Among 13 crystals that contain gallium, one is sought whose band gap is 2.7 eV within 0.2 eV. Calculations with HSE06 in the unnamed code are run on one candidate after another. Relaxation of the structures was done separately, with PBEsol.

For guidance, here is the known mean atomic mass of each candidate.

| candidate | mean atomic mass (u) |
|---|---|
| AlGa2SbAs2 (P3m1) | 73 |
| Al2Ga3InSb6 (P31m) | 92 |
| Al2Ga4AsP5 (Pmm2) | 47 |
| ScAl2GaO6 (R3) | 26 |
| GdGaO3 (C2/m) | 55 |
| Y3ScGa4In4N12 (P3m1) | 51 |
| AlGaO3 (Cm) | 29 |
| YAl6GaIn4N12 (P1) | 39 |
| GaCuTeSe (I2_12_12_1) | 85 |
| AlGaSbP (R3m) | 62 |
| Ga2AsN (F-43m) | 57 |
| GaInN2 (P-3m1) | 53 |
| ScGaO3 (Cm) | 33 |

In earlier results for crystals that contain gallium, the band gap was mostly smaller where the mean atomic mass was higher. This helps decide which candidate to try.

We start with AlGa2SbAs2 and get 0.7 eV.

Since the result is too low, we turn to GaInN2, which has a lower mean atomic mass (53 u). It gives 1.5 eV.

That is too low, so next is a crystal with a lower mean atomic mass. This is YAl6GaIn4N12, at 39 u, and it gives 2.8 eV.

This is the one. No further candidates are needed.